### Selecting a crystal from crystals of space group I-42d by its transverse speed of sound

Among 11 crystals of space group I-42d, a crystal with a transverse speed of sound of 3.0 km/s is sought, with a tolerance of 0.1 km/s. Each candidate is calculated in turn, using PBEsol in the unnamed plane-wave code. The mean atomic mass of each candidate is already known and listed below.

| candidate | mean atomic mass (u) |
|---|---|
| AgPN2 | 41.71 |
| InCuSe2 | 84.08 |
| AgBS2 | 45.70 |
| LiAlS2 | 24.51 |
| MgSiAs2 | 50.56 |
| Ga2GeTe | 84.92 |
| ZnBeTe2 | 82.40 |
| BePbN2 | 61.06 |
| Al2GeSe | 51.39 |
| ZnPbP2 | 83.63 |
| Ti2GaPt2Sb | 112.90 |

For crystals of space group I-42d, earlier results link mean atomic mass and transverse speed of sound. Those with a higher mean atomic mass mostly have a lower transverse speed of sound. This relation guides the choice.

The first candidate, Ti2GaPt2Sb, gives 2.4 km/s. Since the result is too low, ZnBeTe2 is chosen next for its lower mean atomic mass of 82.40 u. It yields 2.4 km/s. Being below the target, this calls for a candidate with a lower mean atomic mass. Al2GeSe, at 51.39 u, gives 2.9 km/s. The result meets the target of 3.0 km/s within the tolerance. This crystal is the one sought, and the search ends after three runs.